# Searching crystals of four elements for a wanted formation energy

The task: among 10 crystals of four elements, find one with a formation energy of -0.514 eV/atom, within 0.070 eV/atom. Each candidate takes a PBEsol calculation in VASP 6.6.1, run one after another.

Earlier calculations give the mean nearest-neighbour distance of each candidate:

\begin{tabular}{lrr}
\hline
candidate & structure & mean nearest-neighbour distance (Å) \\
\hline
Al3In2Sb2As3 & Cm & 2.5429 \\
Li2Fe2CS & P4mm & 2.1252 \\
BaAl2Si2O8 & P-3 & 1.7277 \\
ZrTi2NbSi4 & Pm & 2.5029 \\
Al2GaIn3As6 & P3m1 & 2.5197 \\
CaLaCo2O6 & Fm-3m & 2.0262 \\
Al2Ga2SbN3 & Cm & 1.9865 \\
Zr3Hf2TiN4 & Cm & 2.1637 \\
Li4MgZn3As4 & P-43m & 2.5615 \\
Li4AlAgSn2 & C2/m & 2.7524 \\
\hline
\end{tabular}

We can use a trend from earlier results: in crystals of four elements, a larger mean nearest-neighbour distance usually comes with a higher formation energy.

The calculation for BaAl2Si2O8, the first candidate, gives -3.089 eV/atom. The result is below the target, so we move to a larger mean nearest-neighbour distance. The crystal Li4MgZn3As4, at 2.5615 Å, gives -0.548 eV/atom. That matches -0.514 eV/atom closely enough, and we have found our crystal.